The aim here is to find the pressure at which ZnO (wurtzite) has a Young's modulus of 81.26 GPa, within 1.00 GPa. The Young's modulus was calculated with PBEsol in Quantum ESPRESSO 7.5. Only the settings 0, 4, 8 and 12 GPa are accessible in these calculations.

The search begins at 0 GPa, with a result of 108.63 GPa. Because the first run was made at an extreme setting and its value came out too high, the search can move in one direction only. With 4 GPa, the result is 100.72 GPa. Fitting a straight line to the last two points gives an estimate of about 13.8 GPa. The next run is at the nearest available setting, 12 GPa, and gives 81.54 GPa. This is within the tolerance, so the search is complete.